The task is to find the share of In replaced by Al at which In2CdO4 (spinel) has a mean nearest-neighbour distance of 2.08 Å, to within 0.01 Å. The mean nearest-neighbour distance is calculated with MACE-MPA-0 in MACE. Only the settings 0, 25, 50, 75 and 100 % are available for the runs, so the answer has to be one of these.

At 50 %, the first calculation gives 2.02 Å.

The first result falls short of the target. A second point is needed to see the direction, so we calculate at 0 % and get 2.22 Å.

The linear estimate from the last two runs is about 35 %. The closest setting we can use is 25 %, and there the result is 2.08 Å.

That result is close enough to 2.08 Å, and the search stops after three runs.